## Finding a crystal with a given Debye temperature among crystals of three elements

This page records a search among 13 crystals of three elements for a Debye temperature of 462.43 K, with a tolerance of 9.00 K. Each candidate is calculated in turn with MACE-MPA-0 in MACE 0.3.16. Earlier calculations provide the volume per atom for every candidate, shown here.

| candidate | structure | volume per atom (Å³) |
|---|---|---|
| TaMo7N8 | P3m1 | 10.13 |
| La2ReO5 | P4/n | 14.94 |
| Pt2WMo | Pmm2 | 15.29 |
| Si3Sn3N8 | Cc | 13.68 |
| W3Si4Ge2 | Fmm2 | 14.06 |
| Al2CoRh | Imm2 | 12.64 |
| HfV2O6 | P-3m1 | 9.85 |
| Al7Sb3P4 | R3m | 24.13 |
| Hf3NbO8 | C2/m | 12.66 |
| Co8Si7Ge | Cm | 11.83 |
| WSiC2 | P3m1 | 11.44 |
| AlGa2As3 | I-4m2 | 23.55 |
| TiWSi2 | P-6m2 | 14.65 |

Earlier results for crystals of three elements show that those with a larger volume per atom mostly have a lower Debye temperature, which guides the choice. A first calculation, for TiWSi2, yields a Debye temperature of 297.04 K. The value falls short of the target, which points to a smaller volume per atom. The next candidate is HfV2O6, with 9.85 Å³, giving 518.32 K. The last two results, taken on a straight line, reach the target at a volume per atom of approximately 11.06 Å³. The candidate closest to this value is WSiC2 (11.44 Å³), for which the result is 462.75 K. This is the crystal we were looking for, so the search ends here.